A worked example: setting the maximum zone-centre vibration frequency of SiC (zinc blende) through the share of Si replaced by Sn

We wish to determine the share of Si replaced by Sn that brings the maximum zone-centre vibration frequency of SiC (zinc blende) to 697.0 cm⁻¹, to within 8.0 cm⁻¹. The calculations are made in VASP with PBEsol. The available settings are limited to 0, 25, 50, 75 and 100 %, and the answer must be sought among these.

To begin with, we try 100 %, and the result is 630.0 cm⁻¹. With the first run at an end of the range and its result too low, the remaining candidates lie on one side. 50 % is run next and gives 711.4 cm⁻¹. The target lies between the results at 50 % and 100 %, so we next try 75 %, which lies between them. It gives 691.4 cm⁻¹. The value agrees with the target of 697.0 cm⁻¹ within the tolerance, which concludes the search after three runs.